Target: a volume per atom of 26.71 Å³ for Al2BiP (P3m1), within 0.03 Å³. To get there, the biaxial strain in the (11-20) plane is changed and each run is calculated in SevenNet with SevenNet-0. Runs can be done only at 0, +0.8, +1.6 and +2.4 %.

The first setting tried is 0 %, which gives 26.09 Å³. Stretching a crystal usually gives it more volume. With the value too low, that points to +1.6 % as the next setting. Result: 26.50 Å³. The last two runs, joined by a straight line, put the target near +2.42 %. Next is +2.4 %, the nearest available, with 26.70 Å³. Close enough to 26.71 Å³. Stopped after three runs.